The question is at which biaxial strain in the (001) plane the elastic constant C33 of Cd2TeS (P-4m2) comes to 57.39 GPa to within 0.50 GPa. It is answered by calculations with PBEsol in Quantum ESPRESSO. The protocol allows calculations at -0.75, 0, +0.75 and +1.5 % and at no intermediate or further settings.

An initial run at 0 % returns 60.34 GPa. The result lies above the target. A single run cannot indicate the direction of change, so a second is made at +0.75 %, returning 57.26 GPa. The value is within the tolerance, which ends the search after two runs.